The question is at which biaxial strain in the (001) plane the strain normal to the plane of Fe3Co2Ni7 (P-4m2) reaches -1.92 %, within 0.30 %. I answered it with SevenNet-0 calculations in SevenNet. For this one, runs can be done at -2.4, -1.2, +1.2 and +2.4 % and nowhere in between.

Starting at +2.4 %, the run gives -3.61 %. At this point the result is too low. The physics helps here: a crystal that is stretched in a plane usually gets thinner across it. So -1.2 % is the sensible next step, and it returns 1.74 %. Drawing a straight line through the last two points puts the target near +1.3 %. The closest setting I can use is +1.2 %, and it gives -1.80 %. That meets the target within the tolerance, and the search ends here.